Here we search 12 films with (010) faces for one whose ionisation energy comes to 5.236 eV within 0.200 eV. Calculations with HSE06@PBE in GPAW are run for one candidate at a time. Keep in mind that a different method, PBEsol, was used to relax the crystal structures before these calculations were done. The table below lists the band gap for each candidate, taken from earlier calculations.

| candidate | crystal structure | film | band gap (eV) |
|---|---|---|---|
| InAlN2(010) | – | 12 Å, In at the surface | 2.113 |
| GaAlP2(010) | Pmc2_1 | 13.3 Å | 2.375 |
| AlGaInN3(010) | Cm | 9.8 Å | 2.346 |
| Li2LuBiS4(010) | C2/m | 9.6 Å | 1.888 |
| Al2Ga3As5(010) | Cm | 6.0 Å | 0.853 |
| AlHO2(010) | Pnma | 4.3 Å | 5.753 |
| SiO2(010) | Pna2_1 | 14.1 Å | 5.676 |
| Ga3SbAs2(010) | Cc | 7.1 Å | 1.461 |
| AlGaS3(010) | Cm | 7.2 Å | 2.462 |
| SnPb2TeSe2(010) | Imm2 | 6.2 Å | 1.228 |
| HfO2(010) | P2_12_12 | 5.1 Å | 3.550 |
| MgZn2O3(010) | Imm2 | 14.5 Å | 3.348 |

A useful guide here comes from earlier results for films with (010) faces. In these, a larger band gap is mostly found together with a higher ionisation energy, and we chose candidates accordingly. The first candidate is SnPb2TeSe2(010), and its ionisation energy comes out as 4.322 eV. The result is below the target. Following the rule of thumb, we turn to a larger band gap and try InAlN2(010) (2.113 eV), which gives 6.019 eV. A linear estimate from the last two results points to a band gap of roughly 1.705 eV. Among the crystals not yet calculated, Li2LuBiS4(010) is nearest at 1.888 eV, and we obtain 5.445 eV. That is too high. The next candidate should have a smaller band gap, so we choose Ga3SbAs2(010), with 1.461 eV, and obtain 5.082 eV. With this result the crystal meets the requirement, and the search stops.